Finding a crystal with a given density among crystals of space group R3m

Which of 11 crystals of space group R3m has a density of 5.019 g/cm³, within 0.100 g/cm³? We calculate the density for one candidate at a time, with r2SCAN+D3(BJ) in VASP 6.6.1.

Each candidate comes with a known mean atomic mass, listed below.

| candidate | mean atomic mass (u) |
|---|---|
| InSbTe2Se | 114.2 |
| CdSnS2 | 73.8 |
| SiGeSn2 | 84.5 |
| SnTeS | 92.8 |
| ReSeS | 99.1 |
| Sb2TeSeS | 96.4 |
| TiMoS4 | 45.3 |
| AlBSb2 | 70.3 |
| Mg2PI | 51.6 |
| Al2O3 | 20.4 |
| TaS2 | 81.7 |

The choice follows a trend from earlier results for crystals of space group R3m: a higher mean atomic mass mostly comes with a higher density.

The first candidate is InSbTe2Se. Its density comes out as 6.298 g/cm³. The result lies above the target. The next candidate needs a lower mean atomic mass. We take Sb2TeSeS (96.4 u) and get 5.783 g/cm³. A straight line through the two latest results points to a mean atomic mass near 70.0 u. The remaining candidate closest to this is AlBSb2 (70.3 u). The calculation yields 4.974 g/cm³. That matches the target of 5.019 g/cm³, and we stop here after three runs.